I want to find the pressure at which Zn3Cd2SeS4 (R3m) has a volume per atom of 21.58 Å³, within 0.02 Å³. For this, I run WC calculations in SIESTA 5.4.2. My calculations are restricted to the settings 0, 0.5, 1 and 1.5 GPa, so I cannot evaluate any value in between.

I start at 0 GPa. The result is 21.85 Å³. So far the value is too high. It is known that pressure lowers the volume per atom. I therefore choose 0.5 GPa as the next setting and obtain 21.71 Å³.

A straight line through the last two runs reaches the target at about 0.96 GPa. The nearest available setting is 1 GPa, which gives 21.57 Å³. This is close enough to 21.58 Å³, so no further run is needed.